You wanted to know which of the 8 crystals that contain manganese has a maximum atomic spin moment of 3.46 μB, within 0.06 μB. Since the maximum atomic spin moment has to be calculated for one candidate at a time, I ran them one after another with PBE in VASP 6.6.1.

Earlier calculations give the volume per atom for every candidate, and I have collected these in the following table.

```
candidate     structure  volume per atom (Å³)
Mn3Al4Si2            C2                 12.62
MnCoNi2B2          Fmm2                  8.91
Mn3Ga7Ni2          C2/c                 15.16
Zr2MnSi3Ge         Cmcm                 16.48
La4Mn5As8          Amm2                 20.76
Ba4Mn2Cd3As6       Cmcm                 27.83
Hf2Mn4Si3Ge        Pma2                 13.78
MnBi          NiAs type                 23.17
```

Since earlier results for crystals that contain manganese show that a larger volume per atom mostly comes with a larger maximum atomic spin moment, I let this guide the choice.

I started with Hf2Mn4Si3Ge, whose maximum atomic spin moment came out at 2.04 μB. Since the result was below the target, I moved to MnBi, with a larger volume per atom of 23.17 Å³, and got 3.54 μB. From a straight line through the last two results I estimated a volume per atom of about 22.67 Å³, and La4Mn5As8, at 20.76 Å³, was the closest one still untried. Its result was 3.22 μB. We have now finished three runs without finding a suitable crystal. Taken together, the search rule and the results suggest a volume per atom somewhere between 20.76 Å³ and 23.17 Å³, with 3.46 μB as the value we were after, but there is no candidate left to try in that range. For reference, the closest value came from MnBi, which gave 3.54 μB.